### The minimum direct gap of SnS2 (CdI2 type) as a function of number of layers

Using LDA in FLEUR, we search for the number of layers at which SnS2 (CdI2 type) has a minimum direct gap of 1.562 eV, to within 0.002 eV. The geometries entering these calculations had been relaxed with PBE+D3(BJ). Calculations are available only at 1, 2, 3 and 4 layers.

The first run, at 4 layers, gives 1.516 eV. At the extreme setting the first result was too low, which leaves settings on one side only. The next run, at 2 layers, gave 1.562 eV. With this, the search for 1.562 eV is complete after two runs.